I used PBEsol in Quantum ESPRESSO to find which of 13 crystals of space group P-6m2 reaches a density of 10.203 g/cm³. The tolerance was 0.300 g/cm³, and each run covered one candidate. Each candidate's mean atomic mass is already available. I list them below.

```
candidate,mean atomic mass (u)
Ta2NbCN2,82.47
Li2ZrMoO4,33.13
CaNi4Si2Pb,67.28
Sn2SbI,121.52
Sc2AgSnN4,46.56
LaIr3SiGe,136.05
SiC,20.05
CoRu3,90.54
KSr2AsI2,90.51
Co2SO,41.48
HfRuN2,76.89
Ca3Te2Se,75.73
Nb2WCN2,68.28
```

Earlier results for crystals of space group P-6m2 show that those with a higher mean atomic mass mostly have a higher density. I used that to choose among the candidates.

The search began with KSr2AsI2. That gives 4.079 g/cm³. That is too low. So the next candidate has a higher mean atomic mass: LaIr3SiGe, at 136.05 u. It gives 13.311 g/cm³. The linear estimate from the last two results points to a mean atomic mass near 120.72 u. The closest remaining candidate is Sn2SbI, with 121.52 u. Its result is 6.188 g/cm³. I stopped the search after three runs without a match. We were aiming for 10.203 g/cm³. The results and the search rule put the wanted mean atomic mass between 121.52 u and 136.05 u. No candidate left untried has a mean atomic mass in that window. The closest was LaIr3SiGe, with 13.311 g/cm³.